## Finding the share of Ni replaced by Li that gives MgInNi2 (I4/mmm) its target lattice parameter a

Task for MgInNi2 (I4/mmm): tune the share of Ni replaced by Li until the lattice parameter a hits 4.4978 Å, within 0.0200 Å. All runs use PBEsol in VASP. The setup allows runs at 0, 25, 50, 75 and 100 % and at no other settings.

Starting point 25 %. Result: 4.3647 Å.
Below target, direction unknown. Second run at 50 %: 4.4326 Å.
The linear estimate from the last two runs points to 74 %. We run at 75 %, the closest setting we have, and get 4.4998 Å.
That lies close enough to 4.4978 Å, and the search ends after three runs.